We seek the strain along [001] under uniaxial stress at which HfTi2Ta3N6 (Pmm2) has a transverse strain of 0.210 %, within 0.050 %. The calculations use PBE in the unnamed code. The search is limited to the settings -1.5, -0.75, +0.75 and +1.5 %.

We start at +1.5 %. The result is -0.448 %. The value so far is too low. We know that a crystal that is stretched in one direction usually shrinks across it. The next setting is therefore +0.75 %. It gives -0.222 %. From the last two runs, a straight line gives about -0.68 %. We take -0.75 %, the nearest setting. It returns 0.241 %. This matches the target of 0.210 % within the tolerance. The search ends after three runs.